Using PET-OMAD-S in UPET, I searched for the pressure that brings the lattice parameter b of Si7GeC6 (Cm) to 3.02 Å, within 0.01 Å. The settings are limited to 0, 2, 4 and 8 GPa, so any run has to use one of them.

At 4 GPa, the first run gave 3.06 Å. At this point the result was too high. It is known that pressure usually shortens the lattice parameters, and that told me which side to search on. The next setting was 8 GPa, with a result of 3.02 Å. Since this lies within the tolerance, no further runs were needed. The search took two runs in total.